This section identifies which of 14 crystals that contain titanium has a formation energy of -2.902 eV/atom, within 0.100 eV/atom. We calculated candidates one by one with revPBE in Quantum ESPRESSO 7.5. For each candidate, the mean nearest-neighbour distance is known from earlier calculations, as shown in the following table.

| candidate | structure | mean nearest-neighbour distance (Å) |
|---|---|---|
| TiNbCN | P3m1 | 2.2064 |
| TiRh | R-3m | 2.6609 |
| TiSiO4 | I-4 | 1.6656 |
| TiAl | R-3m | 2.8796 |
| TiRu | CsCl type | 2.6798 |
| Ba2TiNbO6 | Fm-3m | 2.2200 |
| TiRh | CsCl type | 2.7069 |
| Ba2HfTiO6 | Fm-3m | 2.2095 |
| Ti6SiSnB | P-6 | 2.5311 |
| TiCu2Mo | Pmmm | 2.6247 |
| TiRh | WC type | 2.6644 |
| TiTaCu2 | Pmmm | 2.7334 |
| TiNbCu2 | Pmmm | 2.7106 |
| Hf2TiC2N | P3m1 | 2.2471 |

Earlier results for crystals that contain titanium show that those with a larger mean nearest-neighbour distance mostly have a higher formation energy. We used this to guide the choice.

The first candidate is TiNbCu2. Its formation energy is 0.010 eV/atom.

The value is too high. The next candidate, TiSiO4, has a smaller mean nearest-neighbour distance of 1.6656 Å and gives -2.836 eV/atom.

This is the crystal that was sought.